Here's a search through 10 films with (10-10) faces that contain oxygen for a minimum direct gap of 0.564 eV (tolerance 0.080 eV). Each minimum direct gap is a PBE calculation in VASP, done one candidate at a time.

Here is the mean nearest-neighbour distance for each candidate, taken from earlier calculations:

| candidate | crystal structure | film | mean nearest-neighbour distance (Å) |
|---|---|---|---|
| Li3Al2GaO6(10-10) | P31m | 13.9 Å | 1.7860 |
| Zn3S2O(10-10) | – | 10 Å, O at the surface | 2.1415 |
| HfGeO4(10-10) | P6_3mc | 5.2 Å | 1.7844 |
| NaInO2(10-10) | R-3m | 5.7 Å | 2.1428 |
| MgZn5O6(10-10) | P31m | 4.9 Å | 1.9158 |
| Zn3Te2O(10-10) | – | 11 Å, O at the surface | 2.3405 |
| HfSiO4(10-10) | P6_3mc | 5.1 Å | 1.7004 |
| MgZnO2(10-10) | R-3m | 3.5 Å | 1.9909 |
| KAlMo2O8(10-10) | P-3m1 | 9.7 Å | 1.8234 |
| Mg5ZnO6(10-10) | P31m | 9.9 Å | 1.9495 |

For films with (10-10) faces that contain oxygen, earlier results suggest that those with a larger mean nearest-neighbour distance mostly have a smaller minimum direct gap. That helps narrow down which candidate to try.

The first calculation is for HfGeO4(10-10). It gives 1.040 eV.

That's too high, so next is a crystal with a larger mean nearest-neighbour distance: KAlMo2O8(10-10), at 1.8234 Å. It gives 0.707 eV.

That's above the target. Next is Mg5ZnO6(10-10), whose mean nearest-neighbour distance is larger at 1.9495 Å, and it gives 2.734 eV.

Mg5ZnO6(10-10) went in the opposite direction to what the mean nearest-neighbour distance suggested, so the mean nearest-neighbour distance is only a rough guide. Since the result is above the target, I picked a crystal with a larger mean nearest-neighbour distance, Zn3Te2O(10-10) with 2.3405 Å, and got 0.593 eV.

This one meets the target of 0.564 eV, so the search ends here after four runs.